### Matching a required minimum direct gap within a set of crystals of space group I-4m2

Which of 9 crystals of space group I-4m2 has a minimum direct gap of 2.86 eV, within 0.07 eV? This was determined by calculating the minimum direct gap of one candidate at a time in VASP 6.6.1 with HSE06. Structural relaxation was done separately with PBEsol, and the relaxed structures were used as input. Values of mean atomic mass are known in advance for all candidates and are shown below.

```
candidate,mean atomic mass (u)
HfGeO4,52.52
ZnHg2SeS2,101.61
ZnCd2Te3,112.17
Al5SbAs4,55.64
In5As2P3,81.69
Al5As3P2,42.16
LiCr4SbO8,33.19
Al3AsP2,36.30
Ga2InP3,57.86
```

For crystals of space group I-4m2, earlier results show that a higher mean atomic mass mostly goes with a smaller minimum direct gap. This was used to guide the choice.

The search begins with Al5SbAs4. Its minimum direct gap comes out as 1.92 eV. This is too low, so a crystal with a lower mean atomic mass is taken next: LiCr4SbO8, with a mean atomic mass of 33.19 u. It gives 2.82 eV. The search therefore stops here, since this is the crystal that was sought.